Here is our question. Which of 10 films that contain fluorine has an electron affinity of 2.8 eV, within 0.1 eV? We calculate the electron affinity for one candidate at a time, using LDA in SIESTA. Here is a table of the band gap for all candidates. The values come from earlier calculations.

| candidate | crystal structure | film | band gap (eV) |
|---|---|---|---|
| Mg2Zn3F10(001) | – | 8 Å, Mg at the surface | 4.4 |
| Zr3Si3Br2N6F4(010) | – | 7 Å, Br at the surface | 2.7 |
| NaTlF2(11-20) | R-3m | 3.5 Å | 4.2 |
| SrF2(001) | Pnma | 7.4 Å | 7.0 |
| Cd3Br4F2(100) | I4/mmm | 15.8 Å | 1.8 |
| NaBiF4(11-20) | R-3m | 6.0 Å | 3.6 |
| ZrSiN2F2(010) | – | 7 Å, F at the surface | 2.7 |
| Li3Ag2F5(001) | – | 10 Å, Ag at the surface | 0.2 |
| KYF4(11-20) | R-3m | 5.9 Å | 6.5 |
| Zn3Hg2F10(001) | – | 8 Å, Hg at the surface | 2.5 |

We can use earlier results for films that contain fluorine. In these, a larger band gap usually comes with a smaller electron affinity. So the band gap helps us choose. First we calculate SrF2(001). The result is 0.4 eV. This result is too low. So we pick a crystal with a smaller band gap. We choose NaBiF4(11-20), whose band gap is 3.6 eV. It gives 2.8 eV. That is a match. The crystal meets the target of 2.8 eV, and the search ends after two runs.